I looked for the biaxial strain in the (100) plane at which GeBiSbTe4 (Cm) has a minimum direct gap of 0.37 eV, allowing 0.02 eV either way, using HSE06 in VASP. The calculations used crystal structures that had previously been relaxed with r2SCAN+rVV10. As it stands, we can compute results at -3.6, -2.4, -1.2 and 0 % and at no other settings.

At −1.2 %, the first calculation gave 0.51 eV. The result is too high, but a single run cannot indicate the direction. A second run at −3.6 % gave 0.17 eV.

The last two runs, joined by a straight line, suggest about −2.2 %. At −2.4 %, the nearest setting available, the result was 0.37 eV. As this is within the tolerance, no further runs were needed. The search took three runs in total.